Here we search for the biaxial strain in the (010) plane at which the volume per atom of NiSi (Pnma) equals 11.39 Å³ to within 0.01 Å³, using LDA in CP2K. We can only run the calculation at -2.4, -1.6, -0.8 and 0 %.

At -1.6 %, the first run gives 11.32 Å³. So far the result is too low. We know that stretching a crystal usually gives it more volume, and that points the search toward 0 %. The run with 0 % gave 11.46 Å³. Drawing a straight line through the last two results puts the target at about -0.80 %. We run at -0.8 %, the closest setting available, and get 11.39 Å³. With that, the result is within the tolerance and the search is done.